The aim is to find the biaxial strain in the (0001) plane at which the band gap of BaSrTi2O6 (R3m) reaches 2.221 eV, within 0.008 eV. Calculations with PBE in GPAW are used to answer this. Calculations are available only at the settings -2.4, -1.6, -0.8 and 0 %.

At -1.6 %, the first calculation yields 2.289 eV.

This is too high. A single run does not show which way the setting should move, so a second run is made at -2.4 %. It gives 2.226 eV.

That result is within the tolerance, and the search is complete after two runs.